For ZrSnPb2O6 (Amm2), the question is which biaxial strain in the (100) plane yields a minimum direct gap of 2.39 eV within 0.02 eV. Calculations with LDA, carried out in GPAW 26.7.0, provide the answer. Structural relaxation had been carried out beforehand with r2SCAN, and these structures were used without change. It should be kept in mind that the calculations were restricted to -3, -2, -1 and 0 %.

At 0 %, the initial run returns 2.26 eV. A value that is too low at the very end of the range leaves only one direction open. The search accordingly moves to -1 %, where the result is 2.40 eV. The value falls within the tolerance, and the search stops here, having used two runs.